We want the in-plane stress of AlIn3O6 (R3) to come to -7.004 GPa, give or take 0.600 GPa, and we look for the biaxial strain in the (10-10) plane that does this. Each run is a MACE-MPA-0 calculation in MACE. The available settings are -2.4, -1.2, +1.2 and +2.4 %, and no others can be used for a run.

We begin with +1.2 %, which gives 3.113 GPa. The value so far is too high. Since more stretching needs more tensile stress, the next run uses -1.2 %, which gives -3.288 GPa. A straight line through the last two runs reaches the target at about -2.6 %. The nearest setting available is -2.4 %, and it gives -6.709 GPa. With this, we are within the tolerance of the target, and no further runs are needed.